For MgO (rock salt), the strain along [111] under uniaxial stress is sought at which the volume per atom comes to 9.33 Å³ (within 0.01 Å³). The runs use LC-ωPBE in VASP. Only the settings 0, +0.5, +1 and +1.5 % are available for runs.

At 0 % the first run gives 9.23 Å³. The result so far is too low. As stretching a crystal usually gives it more volume, the search moves to +0.5 %, which yields 9.27 Å³.

Since the last step fell short, the search goes on to +1.5 %, which gives 9.33 Å³. This lies within the tolerance of the target, so no further run is needed. Total: three runs.